I looked for the pressure at which C (diamond) has a lattice parameter a of 3.559 Å, allowing 0.001 Å either way, and used LCBOP in LAMMPS 22 Jul 2025 for every run. Runs can be done at 0, 2, 4 and 6 GPa and at no other setting.

My first run was at 0 GPa. It gave 3.565 Å. At this point the result was too high. It is known that pressure usually shortens the lattice parameters, and that told me which side to search on. The next setting was 4 GPa, with a result of 3.555 Å. Following a straight line through the last two runs leads to about 2.4 GPa. The nearest available setting, 2 GPa, gave 3.560 Å. Since this lies within the tolerance, no further runs were needed. The search took three runs in total.